We are given 10 crystals of space group Amm2 that contain oxygen. We look for one whose volume per atom equals 14.228 Å³ to within 0.100 Å³. Each candidate is calculated separately with SevenNet-0 in SevenNet 0.13.0. For all candidates, the mean atomic mass is known in advance. The values are as follows.

| candidate | mean atomic mass (u) |
|---|---|
| CaCdS2O8 | 29 |
| HfWO5 | 63 |
| Ba2HfTiO6 | 60 |
| ZrTiPb2O6 | 65 |
| PbZrO3 | 69 |
| Li4TaAlO6 | 28 |
| Zr3HfO8 | 48 |
| BaCaNb2O6 | 46 |
| SnPbO3 | 75 |
| Sr2TaBiO6 | 66 |

We can use a trend found in earlier results for crystals of space group Amm2 that contain oxygen. In these crystals, the volume per atom is mostly larger where the mean atomic mass is higher. That guides our choice. A first calculation for ZrTiPb2O6 yields a volume per atom of 14.370 Å³. We are above the target. We therefore move to a lower mean atomic mass. The candidate HfWO5 has 63 u and gives 14.596 Å³. This is unexpected. The result for HfWO5 is further from the target, although its mean atomic mass pointed the other way. Other factors besides the mean atomic mass must matter. We carry on. We are above the target. We therefore move to a lower mean atomic mass. The candidate Ba2HfTiO6 has 60 u and gives 14.296 Å³. That is close enough to 14.228 Å³. This crystal is our answer.